Task: among 14 crystals that contain gallium, find one with a bulk modulus of 141.6 GPa, within 6.0 GPa. The bulk modulus is calculated one candidate at a time with PBE in the unnamed plane-wave code. Known from earlier calculations, the formation energy values of the candidates are as follows.

| candidate | formation energy (eV/atom) |
|---|---|
| GaAlSb2 (Cm) | -0.16 |
| Ga4In2As3P3 (Cm) | -0.32 |
| GaIn4P5 (I-4m2) | -0.26 |
| Al3GaIn2N6 (P3m1) | -0.62 |
| Ga3SbAs2 (I-4m2) | -0.26 |
| AlGaIn2N4 (P3m1) | -0.29 |
| ScAlGaN3 (C2/c) | -0.95 |
| AlGaIn2O6 (P-6m2) | -1.96 |
| Al2GaIn3As3P3 (P31m) | -0.31 |
| GaIn4Sb5 (I-4m2) | -0.11 |
| ScAlGa6O12 (P1) | -2.13 |
| GaPO4 (I-4) | -2.11 |
| ScGaAu2O4 (P-3m1) | -1.65 |
| Ga4SbAsP2 (R3m) | -0.28 |

For crystals that contain gallium, a higher formation energy has mostly come with a lower bulk modulus in earlier results, and the choice uses this. First up: GaIn4Sb5. Result: 37.9 GPa. Below target, so AlGaIn2O6 is chosen for its lower formation energy of -1.96 eV/atom. It yields 175.4 GPa. The last two points suggest, on a straight line, a formation energy of about -1.51 eV/atom. With -1.65 eV/atom, ScGaAu2O4 is the closest remaining choice, giving 140.6 GPa. With this result, the crystal sought is identified.